Screening crystals that contain potassium by Young's modulus

Target: a Young's modulus of 23 GPa, within 1 GPa. Candidates: 16 crystals that contain potassium. Method: PBEsol in Quantum ESPRESSO 7.5, one candidate per run. The table lists the volume per atom for each candidate, taken from earlier calculations.

```
candidate                  volume per atom (Å³)
K2ClF (P4/mmm)                             25.6
KClO3 (R3m)                                16.3
CsKTe (half-Heusler)                       50.8
K4Li4TeS3 (I4mm)                           23.0
K3LiI4 (Pm-3m)                             39.3
KHgTe (C2/m)                               34.6
KZnSb (P4/nmm)                             27.7
KAg3Br4 (Pm-3m)                            25.1
KHBr2 (I4/mcm)                             26.9
KPbBr3 (cubic perovskite)                  40.3
RbKNiF6 (F-43m)                            15.6
Rb2KAuO (P4/mmm)                           31.0
KLi3Br4 (Pm-3m)                            24.9
KNbO2 (P6_3/mmc)                           12.4
RbK3F4 (Pm-3m)                             19.5
K2Se (antifluorite)                        36.4
```

Among crystals that contain potassium, earlier results link a larger volume per atom to a lower Young's modulus in most cases. The search uses this.

The first run, on RbKNiF6, yields 26 GPa.

The value exceeds the target, which points to a larger volume per atom. KClO3, with 16.3 Å³, gives 26 GPa.

Too high, so the search moves to a larger volume per atom and takes RbK3F4 (19.5 Å³), which yields 44 GPa.

The value of RbK3F4 went the wrong way, so the volume per atom does not settle the result on its own. The search continues. A larger volume per atom should lower the result, so K4Li4TeS3 (23.0 Å³) follows and gives 40 GPa.

Linear estimate: a volume per atom of about 37.9 Å³. Nearest remaining candidate: K3LiI4, at 39.3 Å³, giving 18 GPa.

By a linear estimate from the last two results, the target lies near a volume per atom of 35.6 Å³. The closest candidate left is K2Se (36.4 Å³), which yields 23 GPa.

With this result, the crystal sought is found after six runs.